### Setting the biaxial strain in the (001) plane for a given in-plane stress of GeO2 (rutile)

The question is at which biaxial strain in the (001) plane the in-plane stress of GeO2 (rutile) reaches -10.6 GPa, within 1.0 GPa. It is answered by rigid-ion Morse calculations in LAMMPS. Only the settings -2, -1, +1 and +2 % can be used for the runs.

The search is started at +1 %, where 4.7 GPa results.

It is known that more stretching needs more tensile stress. With the current value too high, the search was therefore moved to -2 %, which gave -11.2 GPa. The target of -10.6 GPa is met at -2 %, with -11.2 GPa. Two runs were needed.